Si5Sn3 (Cm): choosing the share of Sn replaced by Ge to reach a target lattice parameter a

The question here is at which share of Sn replaced by Ge the lattice parameter a of Si5Sn3 (Cm) reaches 3.9713 Å, within 0.0100 Å. We answer it with AM05 calculations in SIESTA 5.4.2. We can run the calculation at 0, 33.3, 66.7, 83.3 and 100 %, and at no other setting.

At 66.7 %, the first calculation gives 4.0000 Å. This is too high, and one run does not tell us which way to go, so a second run is made at 83.3 %. It gives 3.9647 Å. With this result inside the tolerance, the search is complete. It took two runs in total.